# Searching among crystals of space group Pc for a chosen mean nearest-neighbour distance

One at a time, 11 crystals of space group Pc are examined with MACE-MPA-0 in MACE to find a crystal whose mean nearest-neighbour distance comes to 1.64 Å, within 0.04 Å.

Each candidate's mean atomic mass is known from the outset and appears in the table below.

<table>
<tr><th>candidate</th><th>mean atomic mass (u)</th></tr>
<tr><td>Ti3PdSi4</td><td>45</td></tr>
<tr><td>ScIn3O6</td><td>49</td></tr>
<tr><td>HfSnS4</td><td>71</td></tr>
<tr><td>Cd2SiSnN4</td><td>53</td></tr>
<tr><td>TaSbP4O10</td><td>37</td></tr>
<tr><td>Li2GeSnN2O2</td><td>33</td></tr>
<tr><td>AlGaIn2P4</td><td>56</td></tr>
<tr><td>TaNbAsP</td><td>95</td></tr>
<tr><td>Ti2SiGe3</td><td>57</td></tr>
<tr><td>SiGeO4</td><td>27</td></tr>
<tr><td>HfTiSe4</td><td>90</td></tr>
</table>

In crystals of space group Pc, as earlier calculations show, a higher mean atomic mass mostly coincides with a larger mean nearest-neighbour distance. The search takes this tendency as its guide.

The search starts with HfTiSe4, which gives 2.60 Å. Since the value is too high, the next candidate should have a lower mean atomic mass. TaSbP4O10, with 37 u, gives 1.67 Å. This crystal is therefore the one sought, and the search ends here.